At which share of O replaced by Se does the volume per atom of SrO (rock salt) come to 20.4 Å³, within 0.7 Å³? Calculations with WC, run in Quantum ESPRESSO, are used to settle this. No runs can be made between the listed settings, which are 0, 25, 50, 75 and 100 %.

The first run, at 75 %, gives 27.2 Å³.

As the result is too high and the direction of change is not yet known, the workflow tries 100 % next and obtains 29.8 Å³.

A straight line through the last two runs reaches the target at about 10 %. The nearest available setting is 0 %, which gives 16.8 Å³.

The linear estimate from the last two runs is about 28 %. Taking the nearest available setting, 25 %, the calculation gives 20.8 Å³.

The value is close enough to the target, and the workflow ends the search at this point.